# Search over share of Si replaced by Ge for the density of SiO2 (P6_3/mmc)

Target: a density of 2.763 g/cm³ for SiO2 (P6_3/mmc), within 0.040 g/cm³. Setting varied: share of Si replaced by Ge. Method: rigid-ion Morse in LAMMPS 22 Jul 2025. Values are available at 0, 25, 50, 75 and 100 %. Other settings have no entries.

At 25 %, the first run gives 2.198 g/cm³. This is below the target, and the direction is not yet known. The next run is at 50 % and gives 2.418 g/cm³. Drawing a straight line through the last two results puts the target near 89 %. The closest setting we can use is 100 %. The result is 2.784 g/cm³. This matches the target of 2.763 g/cm³ within the tolerance. The search stops after three runs.

Below is the full list of runs, in the order they were made.

| share replaced (%) | density (g/cm³) |
|---|---|
| 25 | 2.198 |
| 50 | 2.418 |
| 100 | 2.784 |